To find out which biaxial strain in the (111) plane brought the band gap of MgO (rock salt) to 3.5 eV (within 0.1 eV), I did a series of calculations in Quantum ESPRESSO 7.5 with PBE. Runs were possible at 0, +1.5, +3 and +4.5 % and at no other settings.

Starting at 0 %, I got 4.5 eV. The result from the first run, made at an end setting, was too high. Because no setting existed past that end, the search could only continue in one direction, and +1.5 % gave 4.1 eV.

The step was in the right direction but too small. Going further to +4.5 % gave 3.5 eV. Since that was close enough to 3.5 eV, no further runs were needed.

Below is the full list of runs, in the same order as they were made.

```
strain (%)  band gap (eV)
0                     4.5
1.5                   4.1
4.5                   3.5
```